This section records a search among 8 crystals of space group I-4 that contain nitrogen for one with a shear modulus of 64 GPa, within 2 GPa. Each candidate was calculated in turn with MACE-MPA-0+D3(BJ) in MACE 0.3.16. Values of the mean nearest-neighbour distance from earlier calculations are available for all candidates. They are listed here.

| candidate | mean nearest-neighbour distance (Å) |
|---|---|
| Sr2SiGeN4 | 1.982 |
| SiGe5N8 | 1.815 |
| Al4As2PN | 2.122 |
| Cd2SiGeN4 | 1.899 |
| Ba2SiGeN4 | 2.029 |
| Mg2SiGeN4 | 1.853 |
| In4As2PN | 2.350 |
| Ca2SiGeN4 | 1.937 |

I relied on a trend seen in earlier results for crystals of space group I-4 that contain nitrogen: where the mean nearest-neighbour distance is larger, the shear modulus mostly falls. My first calculation was for Al4As2PN. The result is 40 GPa. That is too low, so I turned next to a crystal with a smaller mean nearest-neighbour distance: Ca2SiGeN4, whose mean nearest-neighbour distance is 1.937 Å. It gives 62 GPa. This crystal meets the target of 64 GPa, and I ended the search here.